Target: a minimum direct gap of 3.748 eV, with a tolerance of 0.100 eV, from a pool of 12 films with (100) faces. We calculate candidates one by one with PBEsol in Quantum ESPRESSO. The table shows the mean nearest-neighbour distance of every candidate, taken from earlier calculations.

```json
[
  {"candidate": "ZrO2(100)", "crystal structure": "P4_2/nmc", "film": "7.2 Å", "mean nearest-neighbour distance (Å)": 2.008},
  {"candidate": "AlBN2(100)", "crystal structure": "Pmn2_1", "film": "7.1 Å", "mean nearest-neighbour distance (Å)": 1.601},
  {"candidate": "Cs2IF(100)", "crystal structure": "P4/mbm", "film": "17.4 Å", "mean nearest-neighbour distance (Å)": 3.065},
  {"candidate": "LiSiNO(100)", "crystal structure": "Pca2_1", "film": "13.0 Å", "mean nearest-neighbour distance (Å)": 1.701},
  {"candidate": "IrWO4(100)", "crystal structure": "P-42_1m", "film": "9.2 Å", "mean nearest-neighbour distance (Å)": 1.904},
  {"candidate": "YAlO3(100)", "crystal structure": "Pnma", "film": "10.7 Å", "mean nearest-neighbour distance (Å)": 1.944},
  {"candidate": "KLaTiO4(100)", "crystal structure": "P4/nmm", "film": "3.8 Å", "mean nearest-neighbour distance (Å)": 2.057},
  {"candidate": "ZrTiO4(100)", "crystal structure": "Pmn2_1", "film": "3.9 Å", "mean nearest-neighbour distance (Å)": 1.836},
  {"candidate": "NaN3(100)", "crystal structure": "C2/m", "film": "17.7 Å", "mean nearest-neighbour distance (Å)": 1.503},
  {"candidate": "ZnSn2O3(100)", "crystal structure": "C2/m", "film": "8.9 Å", "mean nearest-neighbour distance (Å)": 2.044},
  {"candidate": "BaBiBrO2(100)", "crystal structure": "I4mm", "film": "6.1 Å", "mean nearest-neighbour distance (Å)": 2.423},
  {"candidate": "CdAg2SiTe4(100)", "crystal structure": "I-42m", "film": "12.5 Å", "mean nearest-neighbour distance (Å)": 2.607}
]
```

In earlier results for films with (100) faces, the minimum direct gap was mostly smaller where the mean nearest-neighbour distance was larger. This tells us which candidate to try next.

For BaBiBrO2(100), the first candidate, the minimum direct gap is 1.689 eV. That is too low, so the next pick has a smaller mean nearest-neighbour distance: LiSiNO(100), at 1.701 Å. It gives 3.784 eV. That is close enough to 3.748 eV. This crystal is the answer, and the search took two runs.